Determination of the biaxial strain in the (001) plane that sets the density of ZnSe (zinc blende)

To find the biaxial strain in the (001) plane giving ZnSe (zinc blende) a density of 5.284 g/cm³ (tolerance 0.005 g/cm³), a series of PBEsol calculations was run in VASP 6.6.1. Runs are limited to 0, +0.8, +1.6 and +2.4 %.

Run 1 at 0 % gives 5.350 g/cm³. The current result is too high. Since stretching a crystal usually lowers its density, the next run uses +1.6 %, on the side this indicates. It gives 5.285 g/cm³. The result is within the tolerance, so no further runs are needed. Total: two runs.